### Locating the pressure at which Ge2Pb5C3 (P3m1) reached the desired volume per atom

The question was at which pressure the volume per atom of Ge2Pb5C3 (P3m1) would reach 22.273 Å³, within 0.080 Å³. Calculations with MACE-MPA-0 in MACE were used to answer it. No settings other than 0, 1.5, 3 and 4.5 GPa could be used for the runs.

The search began at 0 GPa, where the value came out at 23.427 Å³. Because pressure lowers the volume per atom, and the value up to this point was too high, 3 GPa was taken as the next setting. It yielded 22.288 Å³. This result met the target of 22.273 Å³ within the tolerance, which ended the search after two runs.